This search asks which of 11 germanium-doped crystals reaches a substitution energy of 1.9 eV, with a tolerance of 0.1 eV. The calculations use PET-OMat-S+D3(BJ) in UPET 0.3.1 and treat the candidates one by one. Before we start, it helps to look at what earlier calculations tell us. The following table gives the change in volume per atom for each candidate.

```
candidate    crystal structure                      defect  change in volume (%)
BiSbTe2Se                   Cm  Ge-doped, cell of 30 atoms                 -2.10
WSe2                  P6_3/mmc  Ge-doped, cell of 54 atoms                  0.80
AlGaO3                     R3c  Ge-doped, cell of 40 atoms                 -0.43
Ga5InAs6                  P3m1  Ge-doped, cell of 48 atoms                  0.44
Al3As2P                  I-4m2  Ge-doped, cell of 30 atoms                 -0.03
Ga3InTe2Se2               P3m1  Ge-doped, cell of 32 atoms                  0.47
ZrZnN2                    P3m1  Ge-doped, cell of 36 atoms                  2.92
Si2N2O                  Cmc2_1  Ge-doped, cell of 40 atoms                  1.77
Ga8Se7S                     Cm  Ge-doped, cell of 32 atoms                 -0.05
Ga2In2Se3S                P3m1  Ge-doped, cell of 32 atoms                  0.21
TaNbP2                    Imm2  Ge-doped, cell of 36 atoms                  0.63
```

A helpful pattern comes from earlier results for germanium-doped crystals: when the change in volume per atom is larger, the substitution energy is mostly higher too. We use this to decide where to look. The first candidate is Ge-doped Ga2In2Se3S, and the calculation gives a substitution energy of 1.1 eV. The result is too low. Following our rule, we turn to Ge-doped WSe2, which has a larger change in volume per atom of 0.80 %, and obtain 3.4 eV. From a linear estimate based on the last two results, the target lies at a change in volume per atom of about 0.42 %. Among those left, Ge-doped Ga5InAs6 is nearest (0.44 %) and gives 1.0 eV. Estimate by straight line: change in volume per atom ≈ 0.57 %. Next Ge-doped TaNbP2 (0.63 %): 1.9 eV. This result, 1.9 eV for Ge-doped TaNbP2, is close enough to 1.9 eV, so the search is complete after four runs.